Picking from crystals of space group P3m1 by minimum direct gap

Among 13 crystals of space group P3m1 I want to find one with a minimum direct gap of 5.049 eV, within 0.100 eV. The minimum direct gap is computed with PBE0 in PySCF for one candidate after another. For the structures I relied on a prior relaxation with PBEsol, a separate method from the one behind these numbers.

I already know the mean atomic mass of all candidates. Here it is:

```
candidate  mean atomic mass (u)
ScAlGaN3                  30.61
InBN2                     38.41
LiGaS2                    35.20
YAlN2                     35.98
ScIn3N4                   55.68
In3As2P                   87.55
CdZnS2                    60.48
YGaN2                     46.66
Pb2TeSe                  155.24
ScAl2GaN4                 28.08
Si5Ge                     35.51
YInN2                     57.94
SiC3                      16.03
```

Earlier results for crystals of space group P3m1 show that those with a higher mean atomic mass mostly have a smaller minimum direct gap. I use this to guide my choice.

The first candidate is InBN2. It gives 2.647 eV. Since the value lies below the target, I choose a crystal with a lower mean atomic mass. This is ScAl2GaN4 (28.08 u), which gives 5.022 eV. The result lies within the tolerance of the target, which makes this the crystal I wanted.